Out of 11 crystals that contain zinc, we want the one with a formation energy of -1.1123 eV/atom, within 0.0600 eV/atom. Calculations use PBE+D4 in CP2K and treat one candidate at a time. The mean nearest-neighbour distance of every candidate is already known from previous calculations. The values are collected here:

\begin{tabular}{lrr}
\hline
candidate & structure & mean nearest-neighbour distance (Å) \\
\hline
Li2Zn & R3m & 2.804 \\
MgZn2O3 & I-4m2 & 1.989 \\
MgZnSe2 & R3m & 2.493 \\
ZnCd5Se3S3 & P3m1 & 2.535 \\
ZnHgS2 & P-4m2 & 2.402 \\
ZnIn2Se4 & I-42m & 2.526 \\
ZnHg3 & Cu3Au type & 3.143 \\
MgZnH4O4 & P2/m & 1.208 \\
Zn5HgTe4Se2 & P3m1 & 2.574 \\
Mg4ZnCd3Te8 & R3m & 2.756 \\
MgZn2S3 & I-4m2 & 2.359 \\
\hline
\end{tabular}

Previous results for crystals that contain zinc indicate that the formation energy is mostly higher when the mean nearest-neighbour distance is larger. That helps us choose among the candidates.

1. The first candidate is Li2Zn, and its formation energy comes out as -0.0190 eV/atom.
2. The value exceeds the target. Next is MgZn2O3, with a smaller mean nearest-neighbour distance, namely 1.989 Å. The calculation gives -1.8531 eV/atom.
3. The linear estimate through the last two points is a mean nearest-neighbour distance of about 2.318 Å. We calculate MgZn2S3, whose mean nearest-neighbour distance of 2.359 Å is closest, and get -1.1337 eV/atom.

This crystal matches the target of -1.1123 eV/atom, and the search ends after three runs.